Which of the 11 films with (010) faces has an ionisation energy of 5.636 eV, to within 0.200 eV? The ionisation energy is calculated for one candidate at a time with PBE in SIESTA 5.4.2.

Each candidate's band gap has already been calculated. The values are summarised in the table below.

```
candidate,crystal structure,film,band gap (eV)
Na2PtO2(010),Immm,9.3 Å,0.160
Na4VSbAs4(010),I222,7.0 Å,0.294
La2ScInO6(010),P2_1/c,8.6 Å,2.597
Al2B2PN3(010),Cm,4.0 Å,0.665
LaSeBr(010),Pnma,6.8 Å,1.650
Sn2Pb3S5(010),C2/m,8.4 Å,1.124
SiGeO4(010),P2_1/c,8.7 Å,2.658
Mg3ZnO4(010),C2/m,6.0 Å,1.539
GeSnO4(010),Cmmm,13.3 Å,0.730
Na2MnCl4(010),Pbam,18.1 Å,2.213
BiSeI(010),Pnma,6.3 Å,1.443
```

Earlier results for films with (010) faces show that those with a larger band gap mostly have a higher ionisation energy, and this guides the choice of the next candidate.

First, Na4VSbAs4(010) is calculated, giving 3.563 eV. The last result is short of the target, so the search moves to BiSeI(010), which has a larger band gap (1.443 eV). It returns 5.435 eV. The last two results, joined by a straight line, indicate a band gap of around 1.566 eV. The closest candidate still available is Mg3ZnO4(010) (1.539 eV). Its result is 4.523 eV. The result for Mg3ZnO4(010) moved away from the target, contrary to the rule of thumb, so the band gap does not determine the outcome on its own. The search continues. As the value falls short of the target, a crystal with a larger band gap is chosen next. This is Na2MnCl4(010), at 2.213 eV, and the result is 5.472 eV. This crystal meets the target of 5.636 eV, which concludes the search after four runs.